**Tuning the biaxial strain in the (001) plane to reach a chosen band gap in Si2GeN4 (Pm)**

Which biaxial strain in the (001) plane brings the band gap of Si2GeN4 (Pm) to 3.597 eV? We accept anything within 0.020 eV. To find out, we run GFN1-xTB in tblite 0.8.0. Nothing between the listed points is computed. The available settings are 0, +1, +2 and +3 %.

The search begins at 0 %, which gives 3.963 eV. With the extreme setting yielding an excessive value in the first run, the remaining candidates all lie on a single side. The subsequent calculation at +1 % returns 3.893 eV. That step went the right way, but not far enough. So we go further, to +3 %. It gives 3.592 eV. This is close enough to 3.597 eV. We are done, after three runs. Interpolating between the runs, exactly 3.597 eV would come at about +2.97 %.